Among 13 crystals of space group Pmc2_1, we seek one whose band gap equals 4.83 eV within 0.20 eV. The band gap is computed with HSE06@PBE in GPAW, for a single candidate per run. We took the crystal structures from an earlier relaxation with PBE. We already know the mean atomic mass of all candidates, as listed here.

```
candidate	mean atomic mass (u)
ZrSiO4	31
HfSiO4	45
ZnCdSe2	84
BiSbSe3	114
MgHf2ZnO6	54
CdZnS2	60
BiSbS3	85
Ga2AsP	61
Mg2SeS	40
GaAlSb2	85
Al2AsP	40
NaBS2	24
BiSbTe3	143
```

The choice is guided by earlier results for crystals of space group Pmc2_1. In those, crystals with a higher mean atomic mass mostly show a smaller band gap.

For ZrSiO4, the first candidate, the band gap is 6.45 eV.

The value exceeds the target. A candidate with a higher mean atomic mass is CdZnS2 (60 u), and its result is 2.44 eV.

A straight line through the last two results puts the target at a mean atomic mass of about 43 u. Of the remaining candidates, HfSiO4 (45 u) comes nearest. It gives 6.39 eV.

Linear estimate from the last two points: a mean atomic mass of about 51 u. The closest remaining candidate is MgHf2ZnO6, at 54 u, and it yields 5.15 eV.

The search ends here without a match. The results so far and the rule that guided the search indicate that the wanted crystal should have a mean atomic mass between 54 u and 60 u, but none of the untried candidates falls in that range. The closest result came from MgHf2ZnO6, with 5.15 eV. In all, four runs were made.